The aim is a volume per atom of 17.00 Å³ for HfNiSn (half-Heusler), within 0.06 Å³, and the pressure needed for it is determined by calculation (PBEsol, VASP 6.6.1). Only the settings 0, 4, 8 and 12 GPa are available for the runs.

A first run was made at 4 GPa, giving 17.82 Å³. Because pressure lowers the volume per atom, a value that is too high indicates on which side the next setting should lie. The run is therefore made with 8 GPa. It gives 17.40 Å³. According to a straight line through the last two points, the target lies at about 11.8 GPa. A run at the nearest setting, 12 GPa, yielded 17.03 Å³. The value is accepted, since it falls within the tolerance of the target. The search ends after three runs.